Calculations with LDA in CP2K are used to determine the strain along [110] under uniaxial stress at which the band gap of YSc2InN4 (I-4m2) equals 0.45 eV, within 0.01 eV. Only a limited set of settings is available for the calculations, namely -3, -2, -1 and 0 %.

First, the calculation is carried out at 0 %. The result is 0.60 eV. The first run is made at an extreme setting and yields a value that is too high. The remaining settings all lie on one side of it, so -1 % is chosen next. The result is 0.56 eV. A straight-line estimate from the last two runs gives approximately -3.8 %. The nearest possible setting, -3 %, is taken, and a value of 0.45 eV results. This is within the tolerance, and the search is ended.